**Crystals of space group Amm2: screening by maximum instantaneous d-shell moment**

The question considered here is which of 8 crystals of space group Amm2 has a maximum instantaneous d-shell moment of 1.754 μB, within 0.020 μB. The maximum instantaneous d-shell moment is calculated for one candidate at a time with PBEsol+DMFT in w2dynamics. The crystal structures had previously been relaxed with r2SCAN, and these calculations were made on the relaxed structures. The calculations assume a paramagnet at 600 K.

Listed below is the maximum lasting d-shell moment of each candidate, as found in earlier calculations.

```
candidate,max. lasting moment of a d shell (μB)
Ti2Pd3MoGe3,0.30
Ta2WMoN4,0.12
Zr2HfTiN2,0.08
MnCu4HgGe2Te8,4.31
Ni2BC,0.10
Ti3Ag5,1.10
TiTaSi4,0.09
Mn3Al2Re,0.58
```

Among crystals of space group Amm2, a larger maximum lasting d-shell moment has generally gone together with a larger maximum instantaneous d-shell moment in earlier results, and the search makes use of this.

The first candidate is Ni2BC, for which the maximum instantaneous d-shell moment comes out as 1.050 μB. A larger maximum lasting d-shell moment is called for, as the last value was too low. For Mn3Al2Re, with a maximum lasting d-shell moment of 0.58 μB, the calculation gives 2.123 μB. On a linear estimate from the two most recent results, the target corresponds to a maximum lasting d-shell moment near 0.41 μB. The closest remaining candidate is Ti2Pd3MoGe3, at 0.30 μB. Its result is 1.843 μB. The last two results, joined by a straight line, suggest a maximum lasting d-shell moment of about 0.21 μB. Among the candidates not yet calculated, Ta2WMoN4 (0.12 μB) is closest. It gives 1.692 μB. The search ends without a match. From the results so far and the rule that guided the search, the wanted crystal should have a maximum lasting d-shell moment between 0.12 μB and 0.30 μB. None of the untried candidates falls in that range. The closest result was that of Ta2WMoN4, at 1.692 μB.